For Hf2TiNbO8 (Pmmm), the aim is a mean nearest-neighbour distance of 2.049 Å within 0.002 Å. The biaxial strain in the (100) plane is varied, and each setting is calculated with SevenNet-0 in SevenNet. Only the settings -2.4, -1.2, 0, +1.2 and +2.4 % were available for the runs.

At -2.4 %, the starting point, the result is 2.024 Å. Because stretching a crystal usually moves its atoms apart, a result that is too low tells us which side of the range to try next. We therefore choose -1.2 % and obtain 2.039 Å. Based on a linear estimate through the last two runs, the target should lie at about -0.4 %. At 0 %, the nearest available setting, the result is 2.048 Å. This is within the tolerance, so 0 % is the answer, with a value of 2.048 Å.